This brief searches 14 crystals of two elements for one whose minimum optical phonon frequency is 146 cm⁻¹, to within 5 cm⁻¹. Each candidate is calculated in turn with PBE, using VASP.

The volume per atom of each candidate is known from earlier calculations and is listed below.

| candidate | volume per atom (Å³) |
|---|---|
| Ga2O3 (R-3c) | 10.11 |
| Nb3Ag (Cu3Au type) | 18.09 |
| La2O3 (P-3m1) | 16.60 |
| TiRh3 (Cu3Au type) | 14.24 |
| WMo (Cmme) | 15.99 |
| Ga2Te5 (I4/m) | 33.42 |
| ZrO2 (Pca2_1) | 11.61 |
| NiSi (Pmmn) | 11.71 |
| BeH2 (P3_121) | 7.77 |
| NaCd2 (cubic Laves) | 25.69 |
| InFe3 (Cu3Au type) | 13.83 |
| Ge3N4 (Fd-3m) | 10.25 |
| NiAs2 (Pa-3) | 16.23 |
| ZrNi2 (cubic Laves) | 14.11 |

Among crystals of two elements, a larger volume per atom mostly goes with a lower minimum optical phonon frequency, according to earlier results. The search uses this to choose the next candidate.

Calculating WMo first gives a minimum optical phonon frequency of 102 cm⁻¹. The result lies below the target. The next candidate therefore has a smaller volume per atom: Ga2O3, at 10.11 Å³, which gives 143 cm⁻¹. That matches the target of 146 cm⁻¹, so this is the crystal that was sought.